## Finding the biaxial strain in the (0001) plane at which Al2BP3 (P3m1) reaches a given mean nearest-neighbour distance

In this exercise, the biaxial strain in the (0001) plane is varied until the mean nearest-neighbour distance of Al2BP3 (P3m1) equals 2.1550 Å within 0.0010 Å. The values are calculated with PBEsol using VASP 6.6.1. Only the settings -2.4, -1.6, -0.8 and 0 % may be used for runs. Intermediate values are not accessible.

Starting at -2.4 %, we obtain 2.1480 Å.

We know from physics that stretching a crystal usually moves its atoms apart. With the present value too low, the appropriate next setting is -1.6 %, and the calculation there gives 2.1545 Å. This value is close enough to 2.1550 Å, and the search is complete after two runs.